Calculations with PET-OMat-S in UPET, performed for one candidate at a time, were used to find which of 10 crystals that contain nitrogen has a longitudinal speed of sound of 5.655 km/s, within 0.100 km/s.

Already known for all candidates, the mean atomic mass is shown below.

```
candidate         mean atomic mass (u)
TiTa3N2 (P3m1)                  103.12
TiMoN2 (R-3m)                    42.96
TaMoN2 (P-3m1)                   76.23
MgSiN2 (P3m1)                    20.10
Hf3MoN4 (Imm2)                   85.93
Mn3PdN (Pm-3m)                   57.05
HfN (NiAs type)                  96.25
Ta3NbN4 (C2/m)                   86.47
Ti2NbN3 (I4/mmm)                 38.44
Ta5VC2N4 (Cm)                    86.31
```

In earlier results for crystals that contain nitrogen, those with a higher mean atomic mass were mostly found to have a lower longitudinal speed of sound, and the candidates were selected accordingly. The first candidate, TiMoN2, gives a longitudinal speed of sound of 7.794 km/s. With the value above the target, we turned to Ta3NbN4, whose mean atomic mass is higher at 86.47 u, giving 6.613 km/s. Next, TiTa3N2 was chosen for its higher mean atomic mass of 103.12 u, since the previous value was too high. It yields 5.256 km/s. Assuming a linear relation between the last two points, the target corresponds to a mean atomic mass of roughly 98.22 u. Among the candidates left, HfN is closest at 96.25 u, and it yields 5.625 km/s. This crystal is therefore the one sought, and the search ended after four runs.